## Adjusting biaxial strain in the (001) plane in ZnTe (zinc blende) until the volume per atom matches the target

I am searching for the biaxial strain in the (001) plane that brings the volume per atom of ZnTe (zinc blende) to 28.43 Å³, within 0.06 Å³. Each run is a PBEsol calculation in VASP. My runs have to be done at one of -1.5, 0, +1.5 and +3 %.

At 0 % the result is 27.94 Å³.

Result is too low. From physics, stretching a crystal usually gives it more volume. Next I ran +1.5 %, and it gave 28.29 Å³.

Still short of the target after a step the right way. I tried +3 %, further on: 28.61 Å³.

I have to stop without a match. The target of 28.43 Å³ falls between the results for +1.5 % and +3 %, and no setting lies between those two. Neither result is close enough. +1.5 % comes nearest, at 28.29 Å³. Interpolating linearly, the target would be reached at about +2.2 %.